Search over biaxial strain in the (001) plane for SnSb (rock salt): the volume per atom should come to 28.61 Å³ within 0.07 Å³. Calculations: LDA, CP2K 2026.2. Calculations can be done at 0, +1, +2 and +3 % only.

The first run, at 0 %, gives 27.60 Å³.

The last result is too low, and stretching a crystal usually gives it more volume. The next run therefore uses +1 % and gives 28.11 Å³.

Drawing a straight line through the last two results gives about +2.0 %. +2 % is the nearest setting and yields 28.61 Å³.

That lies close enough to the target of 28.61 Å³, and the search stops here after three runs.